The question here is the pressure at which InAlN2 (P-4m2) attains a maximum zone-centre phonon frequency without LO shift of 632.99 cm⁻¹, within 1.00 cm⁻¹, and it is answered by calculations with PBEsol in Quantum ESPRESSO. Runs could be performed at 0, 1.5, 3 and 6 GPa and at no other settings.

At 0 GPa, the first run yields 628.86 cm⁻¹. With the first run placed at the extreme end of the range and its result too low, the search could only move in one direction. 3 GPa was therefore tried next, giving 642.79 cm⁻¹. A straight line through the last two runs reaches the target at about 0.9 GPa. The nearest available setting is 1.5 GPa, which gives 635.93 cm⁻¹. Although the results for 0 GPa and 1.5 GPa enclose the target of 632.99 cm⁻¹, neither lies within the tolerance, and no setting between them is available. The nearer one, 1.5 GPa, gives 635.93 cm⁻¹. Interpolating linearly suggests a setting of about 0.9 GPa.